# Finding the biaxial strain in the (001) plane at which KMgF3 (cubic perovskite) reaches a target minimum direct gap

At which biaxial strain in the (001) plane the minimum direct gap of KMgF3 (cubic perovskite) comes to 7.09 eV, within 0.02 eV, is settled here by calculations with AM05 in Elk 10.4.9. Before these calculations, all structures were relaxed with PBE. Only the settings 0, +1.2, +2.4 and +3.6 % were available for the runs.

With 0 % as the first setting, the result is 7.32 eV.

A value that is too high at an end of the range leaves just one direction to go. So the search moves to +2.4 %. This run gives 7.08 eV. Here the tolerance is met, and the search stops after two runs in total.